The question addressed here is what strain along [111] under uniaxial stress gives Fe (fcc) a volume per atom of 10.415 Å³, to within 0.010 Å³. Each step is a calculation with PET-OMat-S, carried out in UPET 0.3.1. The available settings are limited to 0, +0.5, +1 and +1.5 %.

Run 1 is at 0 % and gives 10.330 Å³. The current value is too low, and stretching a crystal usually gives it more volume. The search therefore continued with +0.5 %, which produced 10.417 Å³. At +0.5 %, with 10.417 Å³, the target of 10.415 Å³ is met. The search took two runs. By interpolation, the value of exactly 10.415 Å³ corresponds to roughly +0.489 %.